**Finding the strain along [010] under uniaxial stress at which Ba4Ti3O10 (Cmce) reaches a given band gap**

In this exercise, the strain along [010] under uniaxial stress is varied until the band gap of Ba4Ti3O10 (Cmce) equals 1.896 eV within 0.006 eV. The values are calculated with PBEsol using VASP. The search is restricted to the settings at which runs can be performed, namely -2.25, -1.5, -0.75 and 0 %.

A first calculation at -2.25 % gives a value of 1.792 eV. The first run was placed at one end of the range of settings, and its result came out too low. Only settings on one side are left to try, so the search moves to -0.75 %, which gives 1.894 eV. This agrees with the target within the tolerance, and the search concludes.